## Matching a required entropy at 298 K within crystals of space group Immm

Which of 10 crystals of space group Immm has an entropy at 298 K of 20.0 J/(K·mol of atoms), to within 0.9 J/(K·mol of atoms)? Each candidate is calculated in turn with PBEsol in VASP 6.6.1.

Each candidate's mean atomic mass is available beforehand and is given in the table.

| candidate | mean atomic mass (u) |
|---|---|
| NbPt2 | 161.02 |
| SiGe3O8 | 31.16 |
| Cu2Pt | 107.39 |
| VPt2 | 147.03 |
| Ge3PbO8 | 46.09 |
| Mg5Se4S | 46.95 |
| Si3GeO8 | 23.74 |
| VPd2 | 87.93 |
| HfGe3O8 | 43.70 |
| Ca2CuO3 | 31.95 |

Among crystals of space group Immm, a higher mean atomic mass has mostly gone with a higher entropy at 298 K in earlier results. The search uses this to pick the next candidate. The first calculation, for Cu2Pt, gives an entropy at 298 K of 35.0 J/(K·mol of atoms). Since this lies above the target, the next candidate is Ca2CuO3, with a lower mean atomic mass of 31.95 u. It gives 21.5 J/(K·mol of atoms). As the result is too high, the search moves to a lower mean atomic mass, choosing Si3GeO8 (23.74 u). This gives 9.7 J/(K·mol of atoms). As the result is too low, the search moves to a higher mean atomic mass, choosing SiGe3O8 (31.16 u). This gives 12.6 J/(K·mol of atoms). The search ended without a match. Going by the results so far and the rule that guided the search, the wanted crystal should have a mean atomic mass between 31.16 u and 31.95 u, but none of the untried candidates falls within that range. The closest result was that of Ca2CuO3, at 21.5 J/(K·mol of atoms).